This entry searches 8 crystals that contain aluminium for a bulk modulus of 74 GPa, within 6 GPa. Each candidate is calculated in turn with MACE-MPA-0 in MACE. Below is the formation energy for every candidate. These values were calculated earlier.

```
candidate     structure  formation energy (eV/atom)
Mg2Al3GaO8         C2/m                     -2.8744
AlGaCu2O4          P2/m                     -1.8236
Al2InBSb2As2       Pmm2                      0.0103
Al4As3P              Pm                     -0.5160
ZnAlNO           Pca2_1                     -1.5610
AlGa2Au3O6         C2/m                     -1.5141
ScAl3N4           Pm-3m                     -1.2703
Sc4Al3N7            R3m                     -1.5900
```

The choice is guided by earlier results for crystals that contain aluminium. In these, a higher formation energy mostly comes with a lower bulk modulus. The first run is for ZnAlNO. Its bulk modulus is 155 GPa. Above the target. The search turns to Al4As3P, whose formation energy is -0.5160 eV/atom, a higher value. Its result is 86 GPa. Linear estimate from the last two results: formation energy of about -0.3343 eV/atom. Nearest remaining candidate: Al2InBSb2As2, at 0.0103 eV/atom. Result: 57 GPa. This search ends with no crystal found. It used three runs. The wanted formation energy is expected between -0.5160 eV/atom and 0.0103 eV/atom, based on the results and the search rule. The candidates not yet computed all fall outside that range. The best result is 86 GPa, obtained for Al4As3P.